Among 11 crystals that contain arsenic, the search looks for a bulk modulus of 54.07 GPa, within 5.00 GPa. Each candidate is calculated in turn with optB88-vdW in SIESTA 5.4.2.

The table lists the volume per atom of every candidate, taken from earlier calculations.

\begin{tabular}{lr}
\hline
candidate & volume per atom (Å³) \\
\hline
Al3Sb2As (I-4m2) & 28.33 \\
KAs2 (cubic Laves) & 25.14 \\
Cd2AsI (R3m) & 33.06 \\
In4Sb3As (P-43m) & 35.06 \\
TaNbAs2 (Imm2) & 17.95 \\
In4SbAs3 (P-43m) & 31.63 \\
BaLiAs (P-6m2) & 27.26 \\
Li2PbAsN (P4/mmm) & 17.07 \\
Sc2AsPO8 (I-4m2) & 11.29 \\
CdAsSe3 (R-3) & 25.92 \\
InAs (wurtzite) & 29.97 \\
\hline
\end{tabular}

Earlier results show a pattern for crystals that contain arsenic. Those with a larger volume per atom mostly have a lower bulk modulus, which guides the next pick. First: TaNbAs2, with a bulk modulus of 167.46 GPa. Too high, so next is In4Sb3As, with its larger volume per atom (35.06 Å³). It comes out at 38.54 GPa. Joining the last two results by a straight line points to a volume per atom of about 33.00 Å³. Among the rest, Cd2AsI, at 33.06 Å³, is closest. Its result is 28.79 GPa. The result for Cd2AsI moved away from the target, against the rule of thumb. Volume per atom is not all that counts. The search goes on. To bring the value up, InAs follows, whose volume per atom of 29.97 Å³ is smaller. Result: 48.14 GPa. A linear estimate gives a volume per atom of about 29.02 Å³. The closest remaining candidate is Al3Sb2As, at 28.33 Å³, with 54.80 GPa. The match to 54.07 GPa identifies this crystal as the one sought. Five runs were made in all.